This search covers 10 films that contain selenium. The goal is an ionisation energy of 5.091 eV, within 0.070 eV. Candidates are calculated one at a time with r2SCAN in GPAW. Previous calculations provide the band gap for all candidates. They are listed in the following table.

<table>
<tr><th>candidate</th><th>crystal structure</th><th>film</th><th>band gap (eV)</th></tr>
<tr><td>Pb4Te2SeS(010)</td><td>C2/m</td><td>6.6 Å</td><td>0.17</td></tr>
<tr><td>Cd4TeSeS2(010)</td><td>Cm</td><td>4.3 Å</td><td>2.64</td></tr>
<tr><td>AlInTl2Se4(100)</td><td>I-42m</td><td>4.0 Å</td><td>1.36</td></tr>
<tr><td>Cd3Se2S(100)</td><td>Imm2</td><td>8.6 Å</td><td>1.86</td></tr>
<tr><td>RbBSe3(001)</td><td>P2_1/c</td><td>8.9 Å</td><td>1.95</td></tr>
<tr><td>SnSe(001)</td><td>rock salt</td><td>12.0 Å</td><td>0.90</td></tr>
<tr><td>Cd3SeS2(100)</td><td>Imm2</td><td>8.4 Å</td><td>1.96</td></tr>
<tr><td>Zn2BeSeS2(010)</td><td>Imm2</td><td>16.7 Å</td><td>3.18</td></tr>
<tr><td>MgPb2Te2Se(110)</td><td>I4mm</td><td>12.6 Å</td><td>0.92</td></tr>
<tr><td>Zn3Se2S(100)</td><td>Cmc2_1</td><td>11.7 Å</td><td>2.65</td></tr>
</table>

Earlier data on films that contain selenium help here. In these, the ionisation energy is mostly higher where the band gap is larger. This tells us which candidate to try.

First comes Cd4TeSeS2(010). The calculated ionisation energy is 6.136 eV.

Too high. We move to a smaller band gap and choose Cd3Se2S(100) (1.86 eV). The result is 6.077 eV.

The last result is too high. We therefore try SnSe(001), whose band gap of 0.90 eV is smaller. This gives 4.325 eV.

The last two results give a linear estimate. The target should lie at a band gap of about 1.32 eV. Among those left, AlInTl2Se4(100) is closest at 1.36 eV. It yields 5.859 eV.

By a straight line through the last two results, we need a band gap of about 1.13 eV. MgPb2Te2Se(110) has 0.92 eV, the nearest value left. Its result is 4.616 eV.

Look at the range of band gap that the search points to. It runs from 0.92 eV to 1.36 eV. This range follows from the results so far and from the rule that guided the search. None of the remaining candidates lies in it. Of all crystals tried in the five runs, MgPb2Te2Se(110) came nearest, at 4.616 eV. So the search ends without finding the wanted crystal.